We search 12 crystals of space group P4/nmm for a minimum direct gap of 1.7 eV, within 0.2 eV, and calculate the minimum direct gap for one candidate at a time with WC in FLEUR MaX-R8.1. The crystal structures come from an earlier relaxation with PBE.

Before the search, we collect the known mean atomic mass of every candidate in a table.

```
candidate  mean atomic mass (u)
LaCuSeO                      74
LaClO                        63
SrIBr                        98
SrBrF                        62
SrClF                        47
SrIF                         78
PbIBr                       138
PbClF                        87
SnBrCl                       78
CaClF                        32
SnIBr                       109
BaClF                        64
```

Earlier results show a trend for crystals of space group P4/nmm. When their mean atomic mass is higher, their minimum direct gap is mostly smaller, so I let this guide the choice.

The search opens with PbClF, which gives 3.3 eV.

This is above the target, so we pick a crystal with a higher mean atomic mass next: SnIBr, with a mean atomic mass of 109 u. It gives 1.6 eV.

This matches 1.7 eV within the tolerance, so the search ends here after two runs.